To find the strain along [100] under uniaxial stress at which SiGeO4 (P2_1/c) attains a band gap of 2.60 eV, within 0.01 eV, we performed a series of PBEsol calculations with GPAW 26.7.0. Prior to these calculations, the crystal structures were relaxed with PBE. Since runs are possible only at -1, -0.5, 0, +0.5 and +1 %, the answer is restricted to these values.

The first calculation, at 0 %, gives 2.53 eV. As this falls short of the target and the direction of the dependence was not yet known, we made a second run at +1 % and obtained 2.48 eV.

From a linear estimate through the previous two runs, the target should lie at about -1.40 %. The closest setting that can be used is -1 %, and it gives 2.60 eV. This value lies within the tolerance, so the search was complete after three runs.